## Selecting from oxygen vacancies in crystals that contain oxygen by defect formation energy

Which of 9 oxygen vacancies in crystals that contain oxygen has a defect formation energy of 6.690 eV, within 0.100 eV? The defect formation energy is calculated with PBEsol in VASP, one candidate at a time. For each candidate, the maximum shift of a host atom from earlier calculations is as follows.

| candidate | crystal structure | defect | max. shift of a host atom (Å) |
|---|---|---|---|
| TiIr2WO8 | Cmm2 | O vacancy (site 2 of 4), cell of 23 atoms | 0.63 |
| RbHf2GaO6 | P4/mmm | O vacancy (4-fold site), cell of 29 atoms | 0.88 |
| ZnSiO3 | R32 | O vacancy (2-fold site), cell of 39 atoms | 0.28 |
| IrRuO4 | Cmmm | O vacancy (next to 2 Ir and 1 Ru), −1.5% biaxial strain in the (100) plane, cell of 23 atoms | 0.16 |
| Si3GeO8 | Pmmm | O vacancy (site 2 of 4), cell of 35 atoms | 0.07 |
| Zn2Sn3O8 | P6_3mc | O vacancy (next to 3 Sn), cell of 25 atoms | 0.08 |
| BaSr2Ti3O9 | P-3m1 | O vacancy (site 1 of 2), cell of 29 atoms | 0.18 |
| Ga2InCuO4 | P-6m2 | O vacancy (next to 3 Ga and 1 In), cell of 31 atoms | 0.52 |
| CuRhO2 | R-3m | O vacancy, +3% biaxial strain in the (0001) plane, cell of 27 atoms | 0.42 |

Guide for oxygen vacancies in crystals that contain oxygen, from earlier results: a larger maximum shift of a host atom mostly comes with a lower defect formation energy.

The first candidate is the O vacancy in CuRhO2. Its defect formation energy comes out at 2.975 eV.

The result falls short, so the search moves to a smaller maximum shift of a host atom: the O vacancy in Si3GeO8 (0.07 Å) yields 6.649 eV.

That matches the target of 6.690 eV, so this is the crystal sought. The search ends after two runs.